We have 10 crystals of space group R3m and want one whose volume per atom is 12.7 Å³, give or take 0.7 Å³. We calculate the volume per atom for one candidate after another with SevenNet-l3i5 in SevenNet.

For each candidate, the mean atomic mass is already known. Here it is:

| candidate | mean atomic mass (u) |
|---|---|
| ZrSi4C5 | 26.4 |
| In4BiAsP2 | 100.6 |
| Al2GaInP4 | 45.3 |
| Si3Sn7 | 91.5 |
| TiCrCoNiSb2 | 76.8 |
| FeNiRu2Si8 | 45.1 |
| Ga6InSb5N2 | 83.6 |
| CdGeAsP | 72.7 |
| Al3In2As3P2 | 59.7 |
| Al2Ga3As3P2 | 55.0 |

For crystals of space group R3m, earlier results tell us something useful: when the mean atomic mass is higher, the volume per atom is mostly larger too. So we let the mean atomic mass steer the search. First up is CdGeAsP. It comes out at 25.7 Å³. Too high. We move to a lower mean atomic mass and take ZrSi4C5, whose mean atomic mass is 26.4 u. It gives 11.7 Å³. That lands too low. We choose FeNiRu2Si8, which has a higher mean atomic mass of 45.1 u, and get 13.9 Å³. Here the search comes up empty. The rule and the data so far tell us to look for a mean atomic mass between 26.4 u and 45.1 u. We go through the remaining candidates, and none of them lies there. Of all the results, the value for ZrSi4C5, 11.7 Å³, comes nearest.